This section searches 12 films that contain palladium for one with a surface energy of 1.7 J/m², to within 0.1 J/m². Candidates are calculated one at a time with PET-OMat-S in UPET. Earlier calculations provide the mean nearest-neighbour distance of each candidate, and the table below summarises them.

```
candidate,crystal structure,film,mean nearest-neighbour distance (Å)
CaPd2Ge2(100),I4/mmm,8.7 Å,2.607
TiAlPdAs(100),Pmn2_1,3.6 Å,2.433
PdBi2(100),I4/mmm,8.4 Å,2.884
V2FePd(110),P4/mmm,5.7 Å,2.447
NiPdSiGe(110),Pmm2,4.6 Å,2.442
Lu2InPd2(100),P4/mbm,11.3 Å,2.835
TiPdSi(110),half-Heusler,6.2 Å,2.477
Zn2AuPd(110),Heusler,4.4 Å,2.693
NiPdRuSi6(100),I4mm,5.9 Å,2.366
Ca2CdPd(010),Amm2,6.2 Å,2.904
Sr2ZnPdSi6(010),Cm,4.4 Å,2.611
SrZnPdSi2(100),I-4m2,6.4 Å,2.597
```

The choice was guided by a trend seen in earlier results for films that contain palladium, namely that a larger mean nearest-neighbour distance mostly comes with a lower surface energy.

The first calculation is made for V2FePd(110) and gives 2.3 J/m².

This is too high, so a crystal with a larger mean nearest-neighbour distance is tried next: Sr2ZnPdSi6(010), whose mean nearest-neighbour distance is 2.611 Å. It gives 0.7 J/m².

A linear estimate from the two most recent results places the target near a mean nearest-neighbour distance of 2.509 Å. Among the crystals left, TiPdSi(110), with 2.477 Å, is closest and yields 1.9 J/m².

As this is above the target, the next candidate is SrZnPdSi2(100), whose mean nearest-neighbour distance of 2.597 Å is larger. Its calculation yields 0.9 J/m².

Within the four runs that were made, no crystal reached the target. The remaining window for the mean nearest-neighbour distance, bounded by 2.477 Å below and 2.597 Å above, follows from the results and from the rule that directed the search, and none of the untried candidates lies inside it. The nearest value obtained was that of TiPdSi(110), 1.9 J/m².